This search looks for the share of Ge replaced by Si that brings the volume per atom of BaGeO3 (P2_12_12_1) to 16.756 Å³. A deviation of up to 0.060 Å³ is accepted. All runs use rigid-ion Morse in LAMMPS 22 Jul 2025. Calculations could be carried out at 0, 25, 50, 75 and 100 % and at no other settings.

Run one is at 25 %, with a result of 17.343 Å³. This is too high. One run does not show which direction to go, so a second run is made at 75 %. It gives 16.760 Å³. The tolerance is met, and the search stops after two runs.